I looked for the share of Li replaced by Na that brings the Young's modulus of LiH (rock salt) to 69.24 GPa, within 3.00 GPa, using PBEsol in the unnamed code and trying one setting after another. The settings open to us are 0, 25, 50, 75 and 100 %, and no other values can be run.

At 25 %, the first calculation came out at 74.60 GPa.

Since the result was too high and one point alone gives no direction, I added a run at 0 %, which came out at 95.62 GPa.

Since the last step made things worse, I went to 50 % on the other side instead, where the result was 62.02 GPa.

No setting reached the target in the end. 25 % and 50 % are neighbours among the available settings, and 69.24 GPa lies between their results, yet neither result falls within the tolerance. The closer of the two is 25 %, with 74.60 GPa, and a straight line between them reaches the target at about 36 %.